**Setting strain along [100] under uniaxial stress to reach a chosen mean nearest-neighbour distance in Al5CoW2 (P4/mmm)**

For Al5CoW2 (P4/mmm), the question is which strain along [100] under uniaxial stress yields a mean nearest-neighbour distance of 2.6722 Å, within 0.0006 Å. The answer is sought through PW91 calculations performed with SIESTA 5.4.2. Only the settings 0, +0.5, +1 and +1.5 % are accessible to the calculations.

At +1.5 %, the initial calculation yields 2.6793 Å. At this stage the result is too high. It is known that stretching a crystal usually moves its atoms apart. The search therefore moves to +1 %, where the value is 2.6764 Å.

A linear estimate from the last two results places the target near +0.28 %. At +0.5 %, the closest setting available, the value is 2.6737 Å. A straight line through the last two runs reaches the target at about +0.22 %. The nearest available setting, 0 %, gives 2.6709 Å. The search ends without a suitable setting. Settings 0 % and +0.5 % are adjacent and bracket the target of 2.6722 Å, but both results fall outside the tolerance. Of the two, 0 % comes closest, at 2.6709 Å. A straight line between them would meet the target near +0.23 %.